Which of 14 crystals of space group P-3m1 has a formation energy of -3.162 eV/atom, within 0.100 eV/atom? The formation energy is calculated with PBE in SIESTA 5.4.2, one candidate at a time.

The mean atomic mass of each candidate is already known and is listed below:

\begin{tabular}{lr}
\hline
candidate & mean atomic mass (u) \\
\hline
Cs2PtF6 & 63.9 \\
Mg2ZnO3 & 27.0 \\
TaNb2C3 & 67.1 \\
CoNi2Si6 & 38.3 \\
Ba2SrTi3O9 & 43.3 \\
GaInFe2O6 & 39.2 \\
InTl2AuCl6 & 93.3 \\
HfMo3N4 & 65.3 \\
Ti2AlIn3O9 & 40.7 \\
Au2Ge2Te5 & 130.8 \\
MnNiP2 & 43.9 \\
ZnIn2SnO4 & 59.7 \\
ScGaCu2O4 & 38.2 \\
Zr2TiO6 & 36.3 \\
\hline
\end{tabular}

The choice is guided by earlier results for crystals of space group P-3m1, where a higher formation energy is mostly found together with a higher mean atomic mass.

1. As a first candidate, InTl2AuCl6 gives -1.032 eV/atom.
2. Since the result is too high, we pick a crystal with a lower mean atomic mass, namely Zr2TiO6 (36.3 u), and get -3.232 eV/atom.

That is within the tolerance, so this crystal is the answer, found after two runs.